# Finding the pressure that gives SnPb2O4 (P4_2/mbc) a chosen volume per atom

The question: at which pressure does the volume per atom of SnPb2O4 (P4_2/mbc) reach 17.71 Å³, within 0.09 Å³? Calculations with PBE in VASP answer it. Runs are available only at 0, 2, 4 and 6 GPa.

The starting point is 0 GPa. There the value is 18.43 Å³. At this point the value is too high. A known fact helps here: pressure lowers the volume per atom. It points the search toward 4 GPa. The value for 4 GPa is 17.17 Å³.

A linear estimate from the last two runs points to about 2.3 GPa. The closest setting we can use is 2 GPa. The result there is 17.73 Å³. This meets the target within the tolerance. The search took three runs.